We search 10 crystals that contain nitrogen for an elastic constant C11 of 131.34 GPa within 10.00 GPa. The elastic constant C11 of each candidate is calculated separately with MACE-MPA-0 in MACE.

We list the formation energy of the candidates in the table below. The values are taken from earlier calculations.

```json
[
  {"candidate": "ZrHfCrN3 (I4mm)", "formation energy (eV/atom)": -1.315},
  {"candidate": "NbVN (P3m1)", "formation energy (eV/atom)": -0.838},
  {"candidate": "Al3GaInN5 (R3m)", "formation energy (eV/atom)": -0.909},
  {"candidate": "Sn3N4 (I-43d)", "formation energy (eV/atom)": 0.265},
  {"candidate": "Mg2Co2N (P4/mmm)", "formation energy (eV/atom)": 0.006},
  {"candidate": "Hf4CN (I-4m2)", "formation energy (eV/atom)": -0.966},
  {"candidate": "Ga2InAsN2 (P3m1)", "formation energy (eV/atom)": -0.085},
  {"candidate": "HfTi2V2N5 (R3m)", "formation energy (eV/atom)": -1.461},
  {"candidate": "NbCrWN3 (P3m1)", "formation energy (eV/atom)": -0.562},
  {"candidate": "HfTiRuN3 (P3m1)", "formation energy (eV/atom)": -1.045}
]
```

We rely on a trend found in earlier results for crystals that contain nitrogen. A higher formation energy there mostly comes with a lower elastic constant C11. This trend informs which candidate to try.

Starting with Al3GaInN5, the result is 320.62 GPa.

The result is above the target. A higher formation energy is chosen next: Ga2InAsN2, with -0.085 eV/atom, which gives 139.90 GPa.

The result agrees with the target of 131.34 GPa within the tolerance. This crystal is the one looked for.